For TiB2 (P6/mmm), the share of Ti replaced by Sc is sought at which the density of states near the Fermi level comes to 0.302 states/eV per atom, within 0.008 states/eV per atom. Each run is a calculation with PBE in ABINIT. The set of settings at which calculations were possible is limited to 0, 33.3, 66.7 and 100 %.

At 66.7 %, the initial run yields 0.277 states/eV per atom. This falls below the target. A second calculation, at 33.3 %, is needed to determine the direction of change, and it gives 0.205 states/eV per atom. The previous step went in the wrong direction. The next run is therefore placed on the opposite side, at 100 %, and yields 0.303 states/eV per atom. This lies within the tolerance around the target of 0.302 states/eV per atom, and the search ends after three runs.